Finding the right biaxial strain in the (001) plane for the density of states near the Fermi level of OsO2 (rutile)

At what biaxial strain in the (001) plane does the density of states near the Fermi level of OsO2 (rutile) reach 0.515 states/eV per atom, within 0.010 states/eV per atom? Calculations with PBEsol in the unnamed code answer the question. The calculations could be run only at 0, +1, +2 and +3 %.

We start at 0 %. The result is 0.463 states/eV per atom.

The first result, from an end of the range, was too low. All remaining settings lie on one side of it. The next choice is +2 %. That run returns 0.577 states/eV per atom.

Drawing a straight line through the last two results points to about +0.9 %. The closest setting we can use is +1 %. It gives 0.510 states/eV per atom.

That counts as a match for 0.515 states/eV per atom. The search stops after three runs.